We want to find the biaxial strain in the (110) plane at which GaN (zinc blende) attains a volume per atom of 10.880 Å³, to within 0.020 Å³. This is done with a series of calculations using PET-MAD-S 1.6 in UPET. Runs can be made at -3, -2, -1 and 0 %, but not at values in between or beyond these.

We begin at 0 %, where the calculation yields 11.368 Å³. The result up to this point is too high. It is known that stretching a crystal usually gives it more volume, so the setting has to be shifted accordingly, and with -2 % the calculation gives 11.046 Å³. A straight line through the last two runs reaches the target at about -3.0 %. The nearest available setting is -3 %, and there the result is 10.889 Å³. This meets the target of 10.880 Å³ within the tolerance, and so the search is finished.